### A screen of crystals of space group Im-3m that contain germanium for a chosen maximum zone-centre phonon frequency without LO shift

To find a crystal with a maximum zone-centre phonon frequency without LO shift of 279.34 cm⁻¹ (tolerance 2.00 cm⁻¹) among 9 crystals of space group Im-3m that contain germanium, we calculated candidates individually with PET-OMat-S in UPET.

Values of the bulk modulus from earlier calculations are available for all candidates and are collected in the table below.

| candidate | bulk modulus (GPa) |
|---|---|
| AlNi4Ge3 | 135.4 |
| MnNi4Ge3 | 141.6 |
| Ti4Ni7Ge6 | 153.5 |
| Ti4Pd7Ge6 | 139.5 |
| Zr4Pt7Ge6 | 151.7 |
| Ti4Ir7Ge6 | 195.2 |
| InNi4Ge3 | 123.0 |
| Hf4Ni7Ge6 | 160.2 |
| Zr4Ni7Ge6 | 153.5 |

Guided by earlier results for crystals of space group Im-3m that contain germanium, candidates were chosen on the basis that a higher bulk modulus mostly goes with a higher maximum zone-centre phonon frequency without LO shift among them.

The first candidate, Ti4Ir7Ge6, gives a maximum zone-centre phonon frequency without LO shift of 285.23 cm⁻¹.

Being too high, the value calls for a lower bulk modulus. For Ti4Ni7Ge6, with 153.5 GPa, the result is 279.15 cm⁻¹.

No other candidates were needed, because this crystal meets the target of 279.34 cm⁻¹ within the tolerance.